## Tuning the minimum direct gap of SnSiO4 (Cmmm) by biaxial strain in the (100) plane

For SnSiO4 (Cmmm), the biaxial strain in the (100) plane is sought that gives a minimum direct gap of 1.55 eV, with a tolerance of 0.03 eV. All runs use PBE in SIESTA 5.4.2. The protocol allows calculations at -1.6, -0.8, 0, +0.8 and +1.6 % and at no intermediate or further settings.

The first run is made at 0 % and gives 1.41 eV. Too low. To learn which direction raises it, the next run is at +1.6 %, which gives 1.16 eV.

A straight line through the last two runs reaches the target at about -0.90 %. The nearest available setting is -0.8 %, which gives 1.54 eV. The result agrees with the target of 1.55 eV to within the tolerance, so the search is complete after three runs.